Finding the biaxial strain in the (0001) plane that gives Sr2CaO3 (P-3m1) a set density

At which biaxial strain in the (0001) plane would the density of Sr2CaO3 (P-3m1) come to 4.48 g/cm³, within 0.02 g/cm³? We answered this with PBE runs in VASP 6.6.1. Runs were possible only at -2.4, -1.2, 0, +1.2 and +2.4 %.

A first run at 0 % gave 4.43 g/cm³. Because stretching a crystal usually lowers its density, and the value so far was too low, we moved to -2.4 %. It gave 4.59 g/cm³. From a straight line through the last two points, the target lay at about -0.8 %. The run at -1.2 %, the nearest setting, gave 4.51 g/cm³. No setting met the tolerance. The target of 4.48 g/cm³ lay between the results for -1.2 % and 0 %, which are neighbouring settings, but neither was close enough. The closest was -1.2 %, at 4.51 g/cm³, and a straight line between the two results reached the target at about -0.8 %.